We search 9 crystals of space group P4/mmm that contain sulfur for a density of 7.621 g/cm³, within 0.200 g/cm³. Each candidate needs its own calculation. These use PET-MAD-S 1.6 in UPET 0.3.1.

For all candidates, the mean atomic mass is known in advance. It is listed below.

```
candidate   mean atomic mass (u)
Pb6TeSe2S3                 135.4
Na4Cd2CS2                   43.7
Sn4Se3S                     93.0
CdHg3Te2S2                 129.2
Sn2TeS                      99.3
HgGeTeS                    108.2
Li5CuSO2                    18.0
Pb2SeS                     131.4
Na4SeS                      33.8
```

The choice is guided by earlier results for crystals of space group P4/mmm that contain sulfur. In those, the mean atomic mass and the density mostly increase together. A higher mean atomic mass therefore points to a higher density.

1. The first calculation is for Li5CuSO2. It gives 2.425 g/cm³.
2. This is too low. So we pick a crystal with a higher mean atomic mass: HgGeTeS, with 108.2 u. It gives 7.285 g/cm³.
3. We are below the target. Next is Pb2SeS, with a higher mean atomic mass of 131.4 u. Its result is 7.745 g/cm³.

This is the crystal we were looking for. The search stops here.